### Finding the share of Pb replaced by Ta that gives SiGe4Pb3 (P-43m) a target formation energy

The search looks for the share of Pb replaced by Ta that brings the formation energy of SiGe4Pb3 (P-43m) to 0.651 eV/atom within 0.030 eV/atom, using r2SCAN calculations in the unnamed code. The available settings are 0, 33.3, 66.7 and 100 %. Runs at other settings are not possible.

At 0 %, the first calculation gives 0.224 eV/atom. The first run used an end of the available range and gave a value below the target. Only settings on one side remain, so 33.3 % is run next. It gives 0.452 eV/atom. Drawing a straight line through the last two runs puts the target at about 62 %. The run at 66.7 %, nearest to it, gives 0.646 eV/atom. This is within the tolerance, so the search ends.